At which biaxial strain in the (0001) plane does the density of MgGeN2 (R3m) come to 4.229 g/cm³, within 0.008 g/cm³? This was determined from PBEsol calculations performed in VASP 6.6.1. Runs are available at -0.75, 0, +0.75 and +1.5 % and at no other settings.

At 0 %, the initial run gave a value of 4.334 g/cm³.

The next setting, +1.5 %, was selected on physical grounds: the value so far was too high, and stretching a crystal usually lowers its density. This run gave 4.232 g/cm³.

With this value inside the tolerance, the search was concluded.